For Si3Ge (P-4m2), I searched for the pressure that brings the lattice parameter a to 3.8525 Å ± 0.0040 Å. All runs used Tersoff in LAMMPS. Calculations can be carried out at 0, 1.5, 3 and 6 GPa and at no other setting.

I began with a run at 0 GPa, which gave 3.8832 Å. At this point the result is too high. I know that pressure usually shortens the lattice parameters, so the next setting to try is 3 GPa. It gave 3.8442 Å. With the target between 0 GPa and 3 GPa, the next run was at 1.5 GPa. The result was 3.8630 Å. I found no setting that gives 3.8525 Å within the tolerance. The settings 1.5 GPa and 3 GPa are adjacent, and their results lie on either side of the target without reaching it. Of the two, 3 GPa comes closest with 3.8442 Å. Interpolating linearly, the target would be reached at about 2.3 GPa.